Calculations with B3LYP in PySCF are used to find, among 13 crystals that contain phosphorus, one whose band gap equals 2.410 eV within 0.070 eV. One candidate is calculated at a time. Before the present calculations, each structure was relaxed with PBE. The candidates and their known mean atomic mass are as follows.

```
candidate     structure  mean atomic mass (u)
AlInSbP            Pmm2                  73.6
Al4BiP3            Amm2                  51.2
Ga3AsP2            P3m1                  57.7
Ga4As3P           P-43m                  66.8
GaAlP2            P-4m2                  39.7
In3AsP2            P3m1                  80.2
AlIn2As2P          P3m1                  72.9
AlIn3AsP3           R3m                  67.4
In3Sb2P           I-4m2                 103.2
Al2In2Sb2AsP       Pmm2                  79.1
GaP            wurtzite                  50.3
AlGa2AsP2          P3m1                  50.5
In2AsP             P3m1                  83.9
```

Earlier results for crystals that contain phosphorus show that those with a higher mean atomic mass mostly have a smaller band gap. This guides the choice of the next candidate.

The first candidate is Ga3AsP2, with a band gap of 2.029 eV. Too low, so the search moves to a lower mean atomic mass. AlGa2AsP2, with 50.5 u, gives 2.424 eV. AlGa2AsP2 gives 2.424 eV, which meets the target of 2.410 eV, after two runs.